For As2Se3 (C2/m), I need the pressure that brings the band gap to 0.28 eV, within 0.02 eV. The runs use rev-vdW-DF2 in Quantum ESPRESSO 7.5. I have no settings other than 0, 1.5, 3 and 4.5 GPa to work with.

First run, at 1.5 GPa: 0.42 eV. Too high, direction unknown. I try 0 GPa and get 0.54 eV. The last two points, joined by a straight line, put the target near 3.2 GPa. Closest available: 3 GPa. It gives 0.28 eV. That is within the tolerance, so I stop here.